Task: search 11 crystals of space group P1 for a band gap of 2.5 eV within 0.1 eV, running PBEsol in VASP for one candidate at a time.

Start from volume per atom, known for each candidate from earlier calculations.

| candidate | volume per atom (Å³) |
|---|---|
| AlGa6InO12 | 10.8 |
| ZrHf3SiCN2 | 13.9 |
| Al4Cu4TeSe3S4 | 20.3 |
| Li3AlGa2SO5 | 9.8 |
| AlGa2InSb4 | 30.3 |
| LiZnPTeSe3 | 25.7 |
| Mg4ZrSi2SnN8 | 12.3 |
| Zn3Cd3Te4SeS | 28.4 |
| Al5Ga3N8 | 10.8 |
| ZrHfSiO6 | 20.3 |
| Na4Mg2SeS3 | 25.3 |

Earlier results for crystals of space group P1 show that a larger volume per atom mostly goes with a smaller band gap. This guides the choice.

Calculating ZrHfSiO6 first yields a band gap of 4.7 eV. The result is above the target, so we move to a larger volume per atom and take Zn3Cd3Te4SeS, at 28.4 Å³. Result: 0.3 eV. Linear estimate from the last two results: a volume per atom of about 24.4 Å³. The closest remaining candidate is Na4Mg2SeS3, at 25.3 Å³. It gives 2.5 eV. Its value matches 2.5 eV within the tolerance, so this is the crystal looked for.